The aim here is to find the pressure that gives Bi2Sb2Se3S3 (R3m) a band gap of 0.499 eV within 0.010 eV. All calculations were done with HSE03 in VASP. Prior to these calculations, the crystal structures were relaxed with PBE+D3(BJ). Only 0, 1, 2, 3 and 4 GPa can be used as settings.

The first run, at 0 GPa, gives 0.598 eV. First run: an extreme setting, and the value is too high. There is nothing further out in that direction, so the search moves the other way. 2 GPa gives 0.435 eV.

A linear estimate from the last two points gives about 1.2 GPa, so I chose the nearest available setting, 1 GPa. This yields 0.505 eV. This falls within the tolerance, which ends the search after three runs.

The following table gives the complete sequence of runs described above.

| pressure (GPa) | band gap (eV) |
|---|---|
| 0 | 0.598 |
| 2 | 0.435 |
| 1 | 0.505 |